**Which biaxial strain in the (0001) plane puts the minimum direct gap of Si (P6_3/mmc) where we want it**

The question is at which biaxial strain in the (0001) plane the minimum direct gap of Si (P6_3/mmc) reaches 1.14 eV, within 0.02 eV. I answered it with revPBE calculations in ABINIT. The choice is limited to -2.25, -1.5, -0.75 and 0 %, so any answer has to be one of those.

At 0 % the result is 1.01 eV. Since the opening run sat at an extreme of the available settings and fell short, there is only one direction left to go. The next choice is therefore -0.75 %, which gives 1.14 eV. That meets the target within the tolerance, and the search ends here.